To find the biaxial strain in its plane at which Tl2O (single layer) has an electron affinity of 4.013 eV (within 0.020 eV), calculations were run with PBEsol using Quantum ESPRESSO 7.5. The settings covered by the runs are -3, -1.5, 0, +1.5 and +3 %. No other settings can be checked with this data.

The search starts at +3 %, where the result is 3.910 eV. The search started at one end of the available settings. That first value is too low, so the remaining candidates all lie on one side, and 0 % comes next. Its result is 4.118 eV. A straight line through the last two runs reaches the target at about +1.5 %. The nearest available setting is +1.5 %, which gives 4.018 eV. Since this falls within the tolerance, the search is complete.